Among 14 crystals that contain lead, one with a band gap of 3.1 eV (tolerance 0.1 eV) is sought. Candidates are calculated one by one using HSEsol in VASP 6.6.1. The crystal structures were relaxed with PBEsol beforehand.

The table below gives the mean atomic mass of every candidate, known in advance.

| candidate | structure | mean atomic mass (u) |
|---|---|---|
| Pb6SeS5 | P-3m1 | 123.5 |
| SiPbC2 | P3m1 | 64.8 |
| Si3PbC4 | P3m1 | 42.4 |
| BaSn2PbSe6 | P4/mmm | 105.6 |
| HgPb3S4 | R-3m | 118.8 |
| PbTiO3 | R3m | 60.6 |
| Pb4Te2SeS | C2/m | 149.4 |
| PbSeO3 | P2_1/m | 66.8 |
| SrTaPbBiO6 | Cm | 78.1 |
| CdSnPb3S5 | I4mm | 101.3 |
| PbTe | CsCl type | 167.4 |
| SnPbO3 | cubic perovskite | 74.8 |
| SrTaPbBiO6 | Amm2 | 78.1 |
| PbZrO3 | P4mm | 69.3 |

Among crystals that contain lead, a higher mean atomic mass has mostly gone with a smaller band gap in earlier results, and the search uses this to choose the next candidate.

First candidate: SrTaPbBiO6 (Cm). Calculated band gap: 2.9 eV.

The value falls short of the target. Next is SnPbO3, which has a lower mean atomic mass (74.8 u). Result: 3.0 eV.

The value agrees with 3.1 eV within tolerance, which identifies this crystal as the one being searched for.